At which biaxial strain in the (001) plane does the phonon-limited electron mobility at 300 K in the strained plane of Zn2SeS (P-4m2) reach 574.6 cm²/(V s), within 1.0 cm²/(V s)? We answer this with PBEsol calculations in Quantum ESPRESSO. For the mobility, the bands were fitted to HSE06 in VASP, and the electron–phonon couplings come from a GGA in Quantum ESPRESSO. The available settings are -3, -2, -1 and 0 %. No other settings can be run.

At 0 %, the first run gives 551.1 cm²/(V s).

The starting setting was at the edge of the range, and its value is too low. So the search can only move one way. Next is -1 %, with a result of 560.6 cm²/(V s).

That moved toward the target but fell short. At -3 %, further on, the result is 574.8 cm²/(V s).

The result meets the target of 574.6 cm²/(V s) within the tolerance. The search ends after three runs.

The exact target of 574.6 cm²/(V s) lies at about -2.97 %, by interpolation between runs.